Crystals of two elements: picking one by its band gap

Out of 12 crystals of two elements, we look for one with a band gap of 0.763 eV, within 0.100 eV, and compute the band gap one candidate at a time with HSEsol in VASP 6.6.1. The geometry comes from another method: we relax each crystal structure with PBEsol before computing anything else.

The table gives the mean atomic mass of each candidate, which we know from the start:

| candidate | mean atomic mass (u) |
|---|---|
| MnTe (NiAs type) | 91.3 |
| AlSb (NiAs type) | 74.4 |
| MgF2 (Pa-3) | 20.8 |
| SiS2 (Pa-3) | 30.7 |
| SiGe (P2_1) | 50.4 |
| La2Bi (I4/mmm) | 162.3 |
| Si2Sn (I4_1/amd) | 58.3 |
| Hg3Bi2 (Pn-3m) | 203.9 |
| Gd2O3 (P-4m2) | 72.5 |
| Si9Ge (I-4) | 32.5 |
| CrSi2 (P6_222) | 36.1 |
| Li3P (P6_3/mmc) | 12.9 |

Earlier results for crystals of two elements show that those with a higher mean atomic mass mostly have a smaller band gap. We use that to pick which candidate to try. We begin with Hg3Bi2 and get 0.000 eV. That is too low, so we pick a crystal with a lower mean atomic mass: La2Bi, at 162.3 u, which gives 0.000 eV. The result is below the target, so we go for a lower mean atomic mass. With MnTe, at 91.3 u, we get 0.000 eV. That lands too low. We choose AlSb, which has a lower mean atomic mass of 74.4 u, and get 0.000 eV. Too low. We move to a lower mean atomic mass and take SiGe, whose mean atomic mass is 50.4 u. It gives 1.282 eV. Fitting a straight line to the last two results, we land at a mean atomic mass of roughly 60.1 u. Among those left, Si2Sn is closest with 58.3 u, and it gives 0.624 eV. Look at what the six runs give us. Together with the search rule, they say the crystal we want has a mean atomic mass between 50.4 u and 58.3 u, with 0.763 eV as the aim. No candidate we have not tried yet lands in that range, so the search stops here. The nearest value belongs to Si2Sn, at 0.624 eV.